The aim is the strain along [0001] under uniaxial stress that brings the volume per atom of Mo2As2O (R-3m) to 20.19 Å³ within 0.04 Å³. The calculations use PET-MAD-S 1.6 in UPET. Calculations are available only at -1.5, 0, +1.5 and +3 %.

Starting at 0 %, we obtain 19.91 Å³. It is known that stretching a crystal usually gives it more volume. As the result was too low, the search moved to +1.5 % and obtained 20.18 Å³. With this, the search for 20.19 Å³ is complete after two runs.